## Finding the share of Ag replaced by K that gives AgCl (rock salt) a chosen density

Our question: at what share of Ag replaced by K does the density of AgCl (rock salt) reach 3.688 g/cm³, within 0.200 g/cm³? We answer it with PET-OMAD-S calculations in UPET. Keep in mind that we cannot pick any setting we like. Runs exist for 0, 25, 50, 75 and 100 % and nothing else.

The first run is at 25 %. It gives 4.718 g/cm³. That is too high. One run does not tell us which way to go. So we make a second run, at 50 %. It gives 3.684 g/cm³. The result lies within the tolerance. The search is over after two runs.